The question here is which biaxial strain in the (0001) plane gives ZnSe (wurtzite) a band gap of 1.189 eV, to within 0.010 eV. Calculations with PBEsol, run in GPAW, are used to answer it. Within this protocol, a run can be made at each of 0, +1, +2 and +3 %, and at no setting outside this list.

At 0 %, the starting point, the calculation gives 1.299 eV. The value obtained at the extreme setting used first is too high. This leaves only the settings on one side to be examined, beginning with +2 %, for which the calculation gives 1.186 eV. This value satisfies the tolerance, so the protocol stops at this point.